We want the thickness of a film with (100) faces at which the band gap of LaAgSO (P4/nmm) reaches 1.427 eV, within 0.020 eV. PBE+D3(BJ) calculations in VASP 6.6.1 answer this. PBE provides the relaxed structures. The calculations here start from them. We restrict the search to the settings we can compute, which are 4.1, 8.2, 12.3 and 16.4 Å.

At 12.3 Å the calculation gives 1.138 eV.

We fall short of the target. A second run at 4.1 Å shows the direction. It gives 1.432 eV.

That is close enough to 1.427 eV, and we stop here after two runs.